The question was at which pressure the elastic constant C11 of Na2S (antifluorite) reached 79.4 GPa, within 1.0 GPa. We answered it with PBEsol calculations in Quantum ESPRESSO. Runs were possible only at 0, 1.5, 3 and 6 GPa.

At 0 GPa, the first run gave 55.3 GPa.
The first run sat at the edge of the available settings, and its value came out too low. That left one side to search. 3 GPa came next and gave 68.0 GPa.
From the last two runs, a straight line gave about 5.7 GPa. We took 6 GPa, the closest available. It gave 79.5 GPa.
The result was close enough to the target of 79.4 GPa. The search ended after three runs.